The aim of this numerical experiment is to find, among 10 crystals that contain chlorine, one whose effective electron mass is 0.41 mₑ within 0.02 mₑ. The effective electron mass is calculated with GFN1-xTB in tblite, one candidate at a time.

Earlier calculations provide the band gap for every candidate, and these values are collected in the table below.

```
candidate    structure  band gap (eV)
LiAg3Br2Cl2       P4mm          1.524
CuAgCl2           P3m1          1.690
Ag3BrCl2          Immm          1.728
Cu5Cl4F         I4/mmm          0.508
Ag3AuCl4         P-43m          1.893
Cu2BrCl           P3m1          1.825
Ag5AuCl6            R3          2.080
CdAg6Cl8         Fm-3m          2.094
CuAg3Br2Cl2       R-3m          1.216
Ag3Br2Cl         P-3m1          1.771
```

For crystals that contain chlorine, earlier results indicate that a larger band gap mostly comes with a larger effective electron mass, so the next candidate is picked accordingly.

We begin with LiAg3Br2Cl2, and the calculation gives 0.66 mₑ. To bring the value down toward the target, a crystal with a smaller band gap is chosen next: Cu5Cl4F, at 0.508 eV, which gives 0.41 mₑ. Since the value falls inside the tolerance, the search ends here with this crystal as the one sought.